### A target ionisation energy among films that contain selenium

We're looking through 13 films that contain selenium for an ionisation energy of 4.84 eV, with a tolerance of 0.06 eV. The ionisation energy of each candidate is calculated with PBEsol in Quantum ESPRESSO as we go.

From earlier calculations we already know the band gap of each candidate:

\begin{tabular}{lrrr}
\hline
candidate & crystal structure & film & band gap (eV) \\
\hline
Hg5Te4Se(010) & Cm & 4.6 Å & 1.2 \\
Ti3SeO5(001) & – & 14 Å, Se at the surface & 1.6 \\
Cd3Te2Se(100) & I-4m2 & 9.0 Å & 1.3 \\
Ge3Se2O4(101) & – & 7 Å, Se at the surface & 0.7 \\
BiSeCl(001) & Pnma & 7.5 Å & 1.8 \\
Pb4SeS3(11-20) & R-3m & 8.4 Å & 1.2 \\
Sn2PbSe2S(10-10) & P-3m1 & 14.5 Å & 0.2 \\
TlCuSe2(110) & I-42d & 4.1 Å & 0.2 \\
Sb2Te2Se(010) & C2/m & 6.3 Å & 0.3 \\
Cd2HgSe2S(100) & Imm2 & 6.4 Å & 1.1 \\
GeSn2Te2Se(11-20) & P3m1 & 4.3 Å & 0.8 \\
In2CdSe4(101) & I-42m & 15.5 Å & 0.8 \\
Ge4TeSeS2(010) & Cm & 9.9 Å & 0.6 \\
\hline
\end{tabular}

Because earlier results for films that contain selenium show a larger band gap mostly paired with a higher ionisation energy, the band gap guides which candidate to try. Our first calculation is for Sn2PbSe2S(10-10), which comes to 4.51 eV. The result lies below the target. The next candidate therefore has a larger band gap, namely Ge4TeSeS2(010) at 0.6 eV, and gives 4.78 eV. So the search is over, since this crystal is the one being looked for.